The task here is to find, among 13 crystals of four elements, a crystal whose density is 8.26 g/cm³ within 0.20 g/cm³. Each candidate is calculated in turn with LDA in SIESTA. The mean atomic mass of each candidate is already known and is listed in the table below.

```
candidate           mean atomic mass (u)
Ge2BiSb3Se8 (C222)                  96.5
Na2Li2AsBr (R3m)                    35.8
Al4CoAgRu2 (R-3m)                   59.6
InAu2Sn2Pb (R3m)                   158.9
NbVBC (R3m)                         41.7
NiAg10PdSn4 (Fmm2)                 107.4
Hf2Ti2NbN5 (R3m)                    61.6
TaCoRhRu (Pmmm)                    111.0
Ba2TaBiO6 (R-3)                     76.1
Ga3InAsP3 (P3m1)                    61.5
NbSnSeS3 (P3m1)                     64.5
GaInTeS (Pmn2_1)                    86.1
Sr2HgPdO4 (P4/mmm)                  68.3
```

The search is guided by a trend seen in earlier results for crystals of four elements, namely that those with a higher mean atomic mass mostly also have a higher density.

For NbVBC, the first candidate, the calculation yields 6.79 g/cm³.

We are below the target, so a crystal with a higher mean atomic mass comes next. For Al4CoAgRu2, with 59.6 u, the value is 7.65 g/cm³.

A straight line through the last two results puts the target at a mean atomic mass of about 72.3 u. Of the candidates left, Ba2TaBiO6 comes nearest, at 76.1 u, and it gives 8.26 g/cm³.

With this value inside the tolerance, the search is complete after three runs, and this crystal is the one sought.